The task is to find, among 13 crystals that contain arsenic, one whose effective hole mass is 0.406 mₑ within 0.010 mₑ. Calculations use LDA in CP2K, one crystal at a time. Known band gap of the candidates, from earlier calculations, is listed below.

```
candidate             band gap (eV)
Al4SbAs3 (R3m)                  0.7
Zn2SiGeAs4 (Pc)                 0.6
Al3AsP2 (Imm2)                  1.4
Al3Ga3Sb2As3P (P31m)            0.9
Ga8As5P3 (Amm2)                 0.9
AlGa4InAs6 (Cm)                 0.5
Al3AsP2 (Pmn2_1)                1.2
Al4AsP3 (Pm)                    0.4
Ga4As3P (Cm)                    0.7
Ga3As2P (Imm2)                  0.8
AlGa3InAs3P2 (Cm)               0.9
Al3AsP2 (Cm)                    1.7
BAsN2 (R3m)                     1.2
```

Among crystals that contain arsenic, a larger band gap has mostly gone with a larger effective hole mass in earlier results, and the choice follows this. Calculated first, Ga3As2P has an effective hole mass of 0.114 mₑ. To bring the value up, Al3AsP2 (Pmn2_1) follows, whose band gap of 1.2 eV is larger. Result: 0.396 mₑ. This is the crystal the search was for, and no further candidate is checked.